### Screening crystals that contain zinc for a target minimum direct gap

Target: a minimum direct gap of 0.5 eV, within 0.1 eV, among 8 crystals that contain zinc. Each candidate is calculated in turn with PBE in VASP. Listed below is the mean atomic mass of each candidate, known in advance.

```
candidate          mean atomic mass (u)
Zn4Cd4Te7S (Cm)                  102.28
Mg2ZnO3 (P-3m1)                   27.00
Zn2Hg2SnS5 (Imm2)                 81.09
ZnCd3Se3S (R3m)                   83.95
Zn5Se4S (R3m)                     67.48
ZnGeO2 (R-3m)                     42.50
ZnGeP2 (Pna2_1)                   49.99
Zn2BrN (Pnma)                     56.17
```

Guided by earlier results for crystals that contain zinc, where a higher mean atomic mass mostly came with a smaller minimum direct gap, the search picks candidates accordingly. Run 1: Zn5Se4S, with 1.2 eV. With the result too high, the search moves to ZnCd3Se3S, whose mean atomic mass is 83.95 u, a higher value. It yields 0.7 eV. Next, Zn4Cd4Te7S, picked for its higher mean atomic mass of 102.28 u because the last value was too high. It returns 0.5 eV. The crystal meets the requirement, so no further candidates are checked. Total: three runs.